The search for a given band gap among crystals of two elements

This section searches 10 crystals of two elements for one whose band gap equals 1.217 eV, allowing a deviation of 0.040 eV. Each candidate is calculated separately in GPAW with local orbitals with PBE+D3(BJ). The mean atomic mass of each candidate is already known and is listed in the following table.

```
candidate,mean atomic mass (u)
Se2S (C2),63.3
P2Te3 (Pnma),88.9
Sb2S3 (Pnma),67.9
SnS2 (CdI2 type),60.9
GaSe (C2/m),74.3
SnO (P4/nmm),67.4
InSe (R3m),96.9
Te2S (C2),95.8
GaS (P-6m2),50.9
InTe (R3m),121.2
```

In selecting candidates, use is made of the observation, based on earlier results for crystals of two elements, that a higher mean atomic mass is mostly associated with a smaller band gap.

The calculation for Te2S, taken first, gives 0.479 eV. To raise the result, a candidate with a lower mean atomic mass is selected, namely SnO (67.4 u). It yields 0.000 eV. Against the expected tendency, SnO takes the value further from the target. Evidently, the mean atomic mass does not determine the outcome on its own. Since the result falls short of the target, the next candidate is chosen with a lower mean atomic mass. This is GaS, with a mean atomic mass of 50.9 u, and its calculation yields 1.554 eV. The straight line defined by the last two results reaches the target at a mean atomic mass of approximately 54.5 u. The next calculation is therefore made for SnS2, whose mean atomic mass of 60.9 u is closest, and gives 1.179 eV. The deviation from the target lies within the tolerance. This crystal is accordingly the one sought, found after four runs.